Here the shear modulus of SnSe (rock salt) should come out at 31.4 GPa, within 0.7 GPa. The unknown is the share of Sn replaced by Ca. We search for it with PET-MAD-S 1.6 runs in UPET 0.3.1. Calculations can be run at 0, 25, 50, 75 and 100 %, and at no other setting.

A first calculation at 25 % gives 27.0 GPa. The value is below the target. To find out which way to move, we add a run at 50 %. This gives 29.3 GPa. Fit a straight line to the last two points. It meets the target at about 73 %. So the next run is at 75 %, the nearest setting, and gives 32.6 GPa. Settings 50 % and 75 % sit next to each other. Their results lie either side of 31.4 GPa. Neither falls within the tolerance. The best available is 75 %, at 32.6 GPa. Drawing a line between the two results gives about 66 %.